## Picking one of the crystals that contain fluorine by its minimum direct gap

We search 8 crystals that contain fluorine for a minimum direct gap of 1.897 eV, allowing a deviation of 0.200 eV. The calculations, one candidate at a time, use PBE in CP2K. Before starting, we gather the formation energy of each candidate from earlier calculations in the following table.

```
candidate	structure	formation energy (eV/atom)
Ba2MgF6	P-3m1	-3.591
MgSc4ZnN4F4	F-43m	-2.123
MgCuF3	P2/m	-2.358
NaHF2	R-3m	-2.234
MgZnF4	P-42_1m	-2.856
LiYF4	R-3m	-3.604
BaLiGaF6	P312	-3.145
CdCuF3	P2/m	-1.613
```

Among crystals that contain fluorine, earlier results show that the minimum direct gap is mostly smaller when the formation energy is higher, which gives us a sensible order in which to test the candidates. Our first choice is BaLiGaF6. Its minimum direct gap is 6.187 eV. Because the value is above the target, we look for a higher formation energy and take CdCuF3 (-1.613 eV/atom). Its result is 0.991 eV. Since we are below the target, the next candidate should have a lower formation energy. We choose MgSc4ZnN4F4, whose formation energy is -2.123 eV/atom, and get 1.873 eV. That makes this crystal the one sought, and no further candidates need to be checked.